The question was which of 13 crystals that contain selenium had a band gap of 1.48 eV, within 0.06 eV. We calculated the band gap one candidate at a time, with SCAN in VASP 6.6.1. The geometries came from an earlier relaxation with r2SCAN. We already had the mean atomic mass of all candidates. Here it is.

```
candidate  structure  mean atomic mass (u)
BiPSe4          Cmcm                  92.6
In4SeS3        Pm-3m                  79.3
In2Se3          Pnma                  93.3
Hg4Te3Se          Cm                 158.0
Hg2SeS            Cm                 128.1
K2SeBr6        Fm-3m                  70.7
Cd3Te2Se          Cm                 111.9
Rb5NaSe3       P-62m                  76.4
As2Se3          Pnma                  77.4
GeSn5Se6        C2/m                  95.0
GeSnTeSe      P4/mmm                  99.5
Ag6AsPSe8         Pm                  86.6
Cd4TeSe2S         P1                  95.9
```

The choice followed earlier results for crystals that contain selenium. In these, the band gap was mostly smaller where the mean atomic mass was higher. K2SeBr6 was calculated first. The band gap was 1.87 eV. Above the target. A crystal with a higher mean atomic mass was needed. We took In4SeS3 (79.3 u), which gave 0.00 eV. A straight line through the last two results put the target at a mean atomic mass of about 72.5 u. Of the crystals left, Rb5NaSe3 came nearest, with 76.4 u. It gave 1.47 eV. This was the crystal we were looking for. The search stopped.